### Selection by effective electron mass among crystals of four elements

The task is to find which of 12 crystals of four elements has an effective electron mass of 0.7 mₑ, within 0.1 mₑ. The effective electron mass is calculated for one candidate at a time with PBEsol in VASP. For each candidate, the band gap is available from earlier work and is summarised here.

```
candidate   structure  band gap (eV)
HfSi2GeO8          P1           3.92
Mg2Zn2Te3S         Pm           0.52
Zr2GeSnO8        Amm2           1.60
Al2SiSnO6          R3           2.01
KAs4IO6        P6/mmm           2.42
RbKMg2F6        Fm-3m           7.13
Ba2LaNbO6        Pmm2           2.55
Li8ZrSnO8        Amm2           3.21
Sc3Al2GaN6       P3m1           2.59
CaZn2SeS2        Imm2           1.80
YScIn2N4         P4mm           0.53
CaMo2PbO8         I-4           2.63
```

The choice is guided by a trend seen in earlier results for crystals of four elements: where the band gap is larger, the effective electron mass is mostly larger as well.

For CaMo2PbO8, the first candidate, the calculation gave 2.0 mₑ. The value lies above the target. The next calculation was for Mg2Zn2Te3S, which has a smaller band gap (0.52 eV), and the result was 0.1 mₑ. A linear estimate from the last two results placed the target at a band gap of about 1.19 eV. The nearest candidate left was Zr2GeSnO8 (1.60 eV), which gave 0.3 mₑ. The result falls short of the target. The next candidate is therefore Ba2LaNbO6, whose band gap is larger at 2.55 eV. Its result was 1.5 mₑ. Drawing a straight line through the previous two results pointed to a band gap of about 1.92 eV. Among those left, Al2SiSnO6 (2.01 eV) was closest. Its result was 0.7 mₑ. This identifies the crystal in question, and no further candidates were examined.